### Screening crystals of four elements for a target effective electron mass

Which of these 11 crystals of four elements has an effective electron mass of 1.275 mₑ, within 0.040 mₑ? The effective electron mass is calculated with PBEsol in the unnamed plane-wave code, one candidate at a time. Earlier calculations give the band gap of each candidate, listed below.

```
candidate,structure,band gap (eV)
Sr2ScNbO6,Pmm2,1.5
ScGaIn2N4,R-3m,1.2
Ca2LaRuO6,R-3,0.3
AlGaInAs3,Imm2,0.5
KAgSiO3,C2/c,1.6
AlGa3As2P2,P-1,0.4
Cs2TaNbO6,P4/mmm,1.3
CdHBrO,P6_3mc,1.6
TaNbV2O10,P1,1.7
Al2Cu2TeS3,C2,1.1
Ba2SrSn3O9,P4/mmm,1.0
```

The choice is guided by earlier results for crystals of four elements, where the effective electron mass is mostly larger when the band gap is larger.

1. The first candidate is Al2Cu2TeS3, with an effective electron mass of 0.219 mₑ.
2. The result is below the target, so the next candidate should have a larger band gap. TaNbV2O10, with 1.7 eV, comes out at 1.281 mₑ.

So this is the crystal we were looking for.